A crystal with an effective hole mass of 2.3 mₑ, within a tolerance of 0.1 mₑ, is sought among 11 crystals of three elements. Calculations are performed one crystal at a time, with PBEsol in VASP. The crystal structures used here had previously been relaxed with PBE.

Earlier calculations provide the band gap for every candidate, as shown below.

```
candidate	structure	band gap (eV)
Y6MoO12	R-3	2.331
TiCd2O4	Pbam	1.351
Na3AuI4	R-3m	1.337
AlInS3	R3c	1.324
BeAl2O4	P2_1/m	4.221
Sc3Al2N5	Immm	0.462
ZrHf3O8	Cmmm	3.631
Al3GaP4	P-43m	1.534
Ba2SnS4	Ama2	2.347
In3I2Br	P-6m2	0.983
Sc4In3N7	C2/m	1.353
```

The choice of candidates is guided by earlier results for crystals of three elements, in which a larger band gap mostly goes with a larger effective hole mass.

Starting with AlInS3, a value of 0.7 mₑ was obtained. As the last result is too low, BeAl2O4, with a larger band gap (4.221 eV), was calculated next and gave 2.3 mₑ. The target of 2.3 mₑ is thereby met within the tolerance, and this crystal is identified as the one sought.